### Tuning the uniaxial stress of ZrAlCu (Imma) by strain along [010] under uniaxial stress

For ZrAlCu (Imma), the strain along [010] under uniaxial stress is varied until the uniaxial stress comes within 0.6 GPa of 3.4 GPa, with each setting calculated in VASP 6.6.1 at the PBEsol level. Calculations can be performed only at -3, -1.5, +1.5 and +3 %.

A first calculation at -1.5 % yields -3.4 GPa. The value obtained so far is too low. Since more stretching needs more tensile stress, the next run is made with +3 %, which gives 5.8 GPa. From a linear estimate based on the last two results, the target is expected near +1.8 %. The closest setting that can be used is +1.5 %, where 3.1 GPa is obtained. This is within the tolerance around the target of 3.4 GPa, and the search is ended after three runs.